### Matching a desired Young's modulus within crystals with the antifluorite structure

This search goes through 8 crystals with the antifluorite structure to find a Young's modulus of 33.09 GPa within 8.00 GPa. The calculations use PET-OMat-S in UPET, one candidate at a time.

Earlier calculations provide the mean nearest-neighbour distance for every candidate. The following table collects these values.

| candidate | mean nearest-neighbour distance (Å) |
|---|---|
| In2Au | 2.88 |
| Cs2S | 3.56 |
| Ru2P | 2.40 |
| Ir2P | 2.42 |
| K2S | 3.23 |
| Co2P | 2.23 |
| Al2Ni | 2.46 |
| Li2S | 2.47 |

Earlier results are available for crystals with the antifluorite structure. They show that the Young's modulus mostly falls as the mean nearest-neighbour distance rises, so a larger mean nearest-neighbour distance points to a lower Young's modulus. This guides the selection.

The first candidate is Cs2S, with a Young's modulus of 15.35 GPa. The value lies below the target. The next choice is In2Au, with a smaller mean nearest-neighbour distance of 2.88 Å. It gives 59.79 GPa. Drawing a straight line through the last two results gives a mean nearest-neighbour distance near 3.29 Å. K2S, with a mean nearest-neighbour distance of 3.23 Å, is the nearest candidate left and yields 22.57 GPa. By the search rule and the results so far, the wanted crystal should have a mean nearest-neighbour distance from 2.88 Å to 3.23 Å. Among the untried candidates, none has a mean nearest-neighbour distance in this range. The search therefore ends here. The closest result is 22.57 GPa, obtained for K2S.